The aim is to find the strain along [001] under uniaxial stress at which SiGeO4 (P2_1/c) has a minimum direct gap of 3.796 eV, to within 0.005 eV. Calculations were carried out with r2SCAN in VASP 6.6.1. Only the following settings can be computed: 0, +0.75, +1.5 and +2.25 %.

The search begins at +1.5 %, where the result is 3.828 eV. This is above the target. Since a single run does not show which direction to take, a second run is made at +0.75 %, giving 3.861 eV.

Fitting a straight line to the two most recent points suggests about +2.23 %. The closest setting that can be used is +2.25 %, where the result is 3.796 eV. The tolerance is satisfied with this run, which concludes the search after three runs.